Using PBE in Quantum ESPRESSO, we look for the strain along [0001] under uniaxial stress at which Si5Ge6Pb (P3m1) reaches a volume per atom of 23.372 Å³, allowing a deviation of 0.030 Å³. The calculations can only be run at the following settings: -2, -1, 0, +1 and +2 %.

A first calculation at 0 % yields 23.617 Å³. As stretching a crystal usually gives it more volume, and the present value is too high, the search moves towards -2 %. With this setting we obtain 23.357 Å³. This result is close enough to the target of 23.372 Å³, and the search stops after two runs. If we interpolate between the runs, the value 23.372 Å³ itself is reached at roughly -1.88 %.